At which share of Te replaced by Se does the lattice parameter a of MgTe (zinc blende) come to 6.442 Å, within 0.030 Å? This was determined from PBEsol calculations in VASP 6.6.1. Only a fixed set of settings can be used for the runs, namely 0, 25, 50, 75 and 100 %.

Starting at 25 %, the result is 6.312 Å.

As the result is too low and the direction is not yet clear from one point, 0 % was tried as well. This gives 6.441 Å.

The target of 6.442 Å is thus met within tolerance, and the search stops here.